At what biaxial strain in the (11-20) plane does AlIn2P3 (P3m1) have a mean nearest-neighbour distance of 2.4610 Å, within 0.0020 Å? PBE runs in CP2K 2026.2 are used to find out. Runs are possible only at -1, 0, +1 and +2 %.

A first calculation at +2 % returns 2.4958 Å. The value so far is too high. Since stretching a crystal usually moves its atoms apart, the next setting is 0 %. It gives 2.4771 Å. From the last two runs, a linear estimate gives roughly -1.7 %. -1 % is the nearest setting on offer, and it yields 2.4619 Å. With 2.4619 Å, the run at -1 % meets the target. This took three runs in all.